Finding a crystal with a given mean nearest-neighbour distance among crystals that contain nitrogen

Target mean nearest-neighbour distance 2.265 Å, tolerance 0.020 Å, among 10 crystals that contain nitrogen. Calculations one candidate at a time, rev-vdW-DF2 in CP2K. The table gives the known mean atomic mass of each candidate.

```
candidate,mean atomic mass (u)
ZrHf2Ti3N6 (Cm),56.32
ZnSiN2 (P-6m2),30.37
Al2In2PN3 (Pmm2),44.57
HfN (rock salt),96.25
Ta2NbWMo2C3N3 (Cm),75.72
Ti4NbN5 (R-3m),35.44
Zn3WN4 (Pmn2_1),54.50
B2SbN (P3m1),39.35
AlIn3N4 (R-3m),53.43
B2SbN (Imm2),39.35
```

Earlier results for crystals that contain nitrogen show that a higher mean atomic mass mostly goes with a larger mean nearest-neighbour distance. This guides the choice of the next candidate.

For Ti4NbN5, calculated first, the result is 2.125 Å. Being below the target, this result points to a crystal with a higher mean atomic mass. Al2In2PN3, whose mean atomic mass is 44.57 u, gives 2.060 Å. The result for Al2In2PN3 moved away from the target, against the rule of thumb. The mean atomic mass is not all that counts. A higher mean atomic mass should raise the result. Candidate ZrHf2Ti3N6 (56.32 u) gives 2.136 Å. A straight line through the last two results puts the target at a mean atomic mass of about 76.26 u. Nearest among those left: Ta2NbWMo2C3N3 (75.72 u), giving 2.172 Å. Since the value is below the target, HfN follows, with its higher mean atomic mass of 96.25 u. It gives 2.255 Å. This crystal is the one sought. Search complete.